The target is a mean nearest-neighbour distance of 3.2505 Å for AgSn3 (Cu3Au type), with a tolerance of 0.0030 Å. The shear strain between [001] and [110] is varied, and each setting is calculated with PBE in VASP. Only the values 0, +1.5, +3 and +4.5 % can be sampled in the calculations.

A first run at +3 % yields 3.2672 Å. This is too high. One run does not show which way to go, so a second run is made at +1.5 %. It gives 3.2846 Å.

A straight line through the last two runs reaches the target at about +4.4 %. The nearest available setting is +4.5 %, which gives 3.2498 Å. This result lies close enough to the target of 3.2505 Å. The search stops after three runs.